The target is a minimum direct gap of 1.579 eV, within 0.100 eV, among 13 crystals that contain gallium. Each candidate is calculated in turn with PBEsol0, using PySCF. Relaxed structures served as input, obtained beforehand with PBE.

The mean atomic mass of each candidate is already known:

| candidate | structure | mean atomic mass (u) |
|---|---|---|
| AlGaCu2O4 | P-3m1 | 36.0 |
| GaAs | zinc blende | 72.3 |
| GaP | zinc blende | 50.3 |
| GaN | zinc blende | 41.9 |
| GaAlSb2 | P-4m2 | 85.1 |
| AlGaCu2Se4 | P-3m1 | 67.5 |
| Al2GaN3 | P3m1 | 27.6 |
| AlGaInAs3 | P3m1 | 72.7 |
| GaAlN2 | P3m1 | 31.2 |
| GaN | wurtzite | 41.9 |
| Al2GaSb3 | P3m1 | 81.5 |
| Ga2AsP | P-4m2 | 61.3 |
| Al2GaP3 | P3m1 | 36.1 |

Earlier results for crystals that contain gallium show that those with a higher mean atomic mass mostly have a smaller minimum direct gap. This guides the choice among the candidates.

AlGaCu2O4 comes first. Its minimum direct gap is 4.378 eV. With the result too high, Al2GaSb3 is chosen for its higher mean atomic mass of 81.5 u. It returns 1.530 eV. Here the crystal that was looked for is found, and no further candidates are needed.